**Screening of point defects in crystals that contain carbon for a chosen change in volume per atom**

I searched 13 point defects in crystals that contain carbon for a change in volume per atom of −0.921 % within 0.100 %. The change in volume per atom of each candidate was computed individually with rev-vdW-DF2 in VASP 6.6.1.

I list below the distance to the site's neighbours of the candidates, as known from earlier calculations.

| candidate | crystal structure | defect | mean distance to neighbours (Å) |
|---|---|---|---|
| Si2GeSnC2 | P3m1 | 25% Ga | 2.30 |
| CdCN2 | R-3m | 25% Ga | 2.27 |
| TiNb2C3 | P-3m1 | 16.7% N | 2.23 |
| GeSn3C2 | P3m1 | 8.33% B | 2.29 |
| Tl2HgC2 | P-3m1 | 25% Au | 2.19 |
| GeSiC2 | Amm2 | Bi-doped, cell of 32 atoms | 2.06 |
| B2TeC | R3m | 25% As | 2.03 |
| GeSnPbC | R3m | 14.3% Ga | 2.63 |
| Si3Ge5Sn3C | P3m1 | 6.67% Al | 2.50 |
| C | R-3m | 2% N | 1.41 |
| NbV2C3 | P-3m1 | 25% W | 2.17 |
| GeSn6C5 | P3m1 | 6.67% N | 2.24 |
| H6C6Br3N | P2_1/m | S-doped, cell of 32 atoms | 1.71 |

Earlier results for point defects in crystals that contain carbon show that those with a larger distance to the site's neighbours mostly have a larger change in volume per atom, and I used this to guide the choice.

A first calculation for TiNb2C3 with 16.7% N gave −0.726 %. To bring the value down, I chose Tl2HgC2 with 25% Au, whose distance to the site's neighbours is smaller at 2.19 Å. Its result was −0.779 %. This is too high, so I turned to a crystal with a smaller distance to the site's neighbours: NbV2C3 with 25% W, whose distance to the site's neighbours is 2.17 Å. It gave 2.710 %. With NbV2C3 with 25% W, the value moved away from the target instead of toward it, so the distance to the site's neighbours cannot be the only factor. With the result too high, a smaller distance to the site's neighbours was called for, and C with 2% N (1.41 Å) came next, giving −0.919 %. Its value matches the target of −0.921 % within the tolerance, so this is the crystal I was looking for.